This search concerns Zn6Te5S (Cm). We want the biaxial strain in the (010) plane at which its density is 5.362 g/cm³, within 0.010 g/cm³. All runs use PBE in GPAW 26.7.0. The available settings are -1, 0, +1 and +2 %. No other values can be used.

The first run is at 0 %. It gives 5.318 g/cm³. So far the result is too low. We use a known fact here: stretching a crystal usually lowers its density. This points to -1 %, which gives 5.386 g/cm³. Settings -1 % and 0 % sit next to each other. The target 5.362 g/cm³ falls between their results. Neither is close enough. The nearer one is -1 %, with 5.386 g/cm³. Drawing a line between them, we reach the target at about -0.6 %.